We require a crystal, from 10 crystals of space group P-1 that contain oxygen, whose bulk modulus is 86.42 GPa (tolerance 8.00 GPa). Each candidate is calculated in turn with UPET 0.3.1 at the PET-MAD-S 1.6 level. The table below lists the volume per atom of every candidate, as obtained in earlier calculations.

| candidate | volume per atom (Å³) |
|---|---|
| LuAgAs4O12 | 13.902 |
| HfWSiGeO8 | 10.122 |
| V2GaInO8 | 10.474 |
| VCdAsO6 | 11.972 |
| VCdBiO6 | 13.255 |
| ZrHfSiGeO8 | 10.582 |
| LuTa4AgO12 | 13.517 |
| HfSiGePbO8 | 10.834 |
| LuAgSb4O12 | 13.748 |
| LuNb4AgO12 | 17.312 |

Among crystals of space group P-1 that contain oxygen, a larger volume per atom has generally gone with a lower bulk modulus in earlier results, and the search is steered accordingly.

We began with HfWSiGeO8, which gives 262.90 GPa.

The value exceeds the target. We therefore moved to LuAgAs4O12, whose volume per atom is larger at 13.902 Å³, and obtained 42.94 GPa.

The straight line through the two latest results meets the target at a volume per atom of about 13.155 Å³. Among the remaining crystals VCdBiO6, with 13.255 Å³, is closest, and its result is 87.09 GPa.

This crystal meets the requirement, and no further candidates need checking.